The task is to find the pressure giving Si3Ge5 (P3m1) a lattice parameter a of 3.9236 Å, to within 0.0020 Å. Runs are done with PBEsol in VASP. At present, runs can be done only at 0, 0.5, 1, 1.5 and 2 GPa.

Starting at 1 GPa gives 3.9143 Å.

The value so far is too low. Since pressure usually shortens the lattice parameters, the next run used 0 GPa, which gave 3.9307 Å.

The last two runs, joined by a straight line, point to about 0.43 GPa. The nearest setting available is 0.5 GPa, which gives 3.9223 Å.

That lies within tolerance of the target of 3.9236 Å. The search ends after three runs.